**Pressure and the lattice parameter b of Fe3Co3Ni2 (Pmmm)**

The goal is the pressure at which Fe3Co3Ni2 (Pmmm) has a lattice parameter b of 3.565 Å, to within 0.004 Å. Runs use PET-OMat-S in UPET 0.3.1. Runs are restricted to 0, 2, 4 and 6 GPa, and no other settings can be requested.

A first run at 2 GPa yields 3.557 Å. The value so far is too low. Since pressure usually shortens the lattice parameters, the next setting is 0 GPa, which gives 3.577 Å. The closest result is 3.557 Å for 2 GPa, which is still outside the tolerance. Its neighbour setting gives a result on the other side of 3.565 Å, so the target lies between 0 GPa and 2 GPa. A straight line through both results crosses the target at about 1.2 GPa.